The aim is to identify, among 13 crystals of space group I4mm that contain carbon, a crystal whose volume per atom is 9.940 Å³ within 0.080 Å³. Candidates are calculated sequentially with PBEsol, using Quantum ESPRESSO. For each candidate, the mean atomic mass is known in advance. The values are as follows.

```
candidate   mean atomic mass (u)
LaBC                        53.9
Hf2TiCN2                    74.1
Hf2Ti3CN4                   56.9
Zr4Hf3C2N5                  71.0
Ti2VC2N                     30.8
Hf2CrCN2                    74.8
Ti2NbCN2                    38.1
HfTiNbC3                    59.2
TiTaVC3                     52.6
Ti2TaC2N                    52.5
ZrCr2CN2                    39.2
HfTaNbC3                    81.4
Hf2NbC2N                    81.3
```

The selection relies on a trend seen in earlier results for crystals of space group I4mm that contain carbon: a higher mean atomic mass mostly accompanies a larger volume per atom.

1. For the first candidate, HfTaNbC3, the volume per atom comes out as 11.348 Å³.
2. With the value too high, the next choice is Zr4Hf3C2N5, whose mean atomic mass of 71.0 u is lower. The calculation gives 11.885 Å³.
3. For Zr4Hf3C2N5, the result departs from the target instead of approaching it. This indicates that the mean atomic mass does not account for everything. The search continues nonetheless. As the result lies above the target, Hf2Ti3CN4 is chosen next for its lower mean atomic mass of 56.9 u. It yields 10.382 Å³.
4. A linear estimate from the last two results puts the target near a mean atomic mass of 52.8 u. The nearest remaining candidate is TiTaVC3 (52.6 u), which yields 9.939 Å³.

This meets the target within the tolerance, and the crystal sought is thus identified.